This search looks for a crystal among 10 crystals that contain germanium whose minimum direct gap comes to 4.97 eV, to within 0.20 eV. Each is calculated in turn with HSE06+D3 in VASP 6.6.1.

For each candidate, mean nearest-neighbour distance is already known from earlier calculations:

```
candidate,mean nearest-neighbour distance (Å)
GeH3F (P2_1/c),1.57
GeI3 (R-3),2.50
GeH9C3Cl (P2_1/m),1.23
GeF4 (C2/c),1.69
GeBr3 (R-3),2.29
GeS2 (P2_1/c),2.21
GeSbTe3 (R-3),2.65
Cu2GeCl6 (R-3),2.26
AlGePS (P3m1),2.32
GeCl3 (R-3),2.12
```

Guide for the selection: in earlier results for crystals that contain germanium, mean nearest-neighbour distances and minimum direct gaps mostly move in opposite directions.

1. Starting point GeI3, result 3.01 eV.
2. The result is below target, so GeS2, with a smaller mean nearest-neighbour distance of 2.21 Å, is next. It gives 3.91 eV.
3. This lies below the target. A crystal with a smaller mean nearest-neighbour distance is tried next: GeCl3, at 2.12 Å. The result is 4.89 eV.

This crystal is the one the search was looking for.